The question is which of 15 crystals of three elements has a Debye temperature of 235.74 K, within 20.00 K. The Debye temperature is calculated for one candidate at a time with MACE-MPA-0 in MACE.

From earlier calculations, the volume per atom of each candidate is already known:

| candidate | structure | volume per atom (Å³) |
|---|---|---|
| TiVO4 | Pmmm | 10.551 |
| TlCuSe2 | P-4m2 | 26.648 |
| Al4Ni3Pt | R3 | 13.005 |
| MgCdO2 | Pm | 14.531 |
| ZnNiS4 | P2_1/c | 16.421 |
| ReMo2O9 | P-3m1 | 14.052 |
| BaSrPt10 | P6/mmm | 19.578 |
| NdMn6Si6 | P6/mmm | 13.550 |
| Ti3Al2Mo | P-3m1 | 15.834 |
| Co6NiRu | Pmm2 | 11.324 |
| Ta3W3C5 | Cm | 11.620 |
| MnZnSe2 | P-6m2 | 23.705 |
| Zn6Te5S | P31m | 28.058 |
| CaMgS2 | R-3m | 20.462 |
| ZnCoTe2 | P-4m2 | 27.022 |

In crystals of three elements, the volume per atom and Debye temperature have tended to move in opposite directions in earlier results: a larger volume per atom mostly means a lower Debye temperature. That guides the search.

The first candidate, Al4Ni3Pt, gives 440.12 K. The value is above the target. A crystal with a larger volume per atom is needed, so I took CaMgS2 (volume per atom of 20.462 Å³), and it gives 484.77 K. The result for CaMgS2 moved away from the target, against the rule of thumb, so the volume per atom is not the only thing that matters here. Since the result is too high, I moved to a crystal with a larger volume per atom, namely Zn6Te5S (28.058 Å³), which gives 221.21 K. With this result the crystal counts as a match for 235.74 K, and no further candidates need to be checked.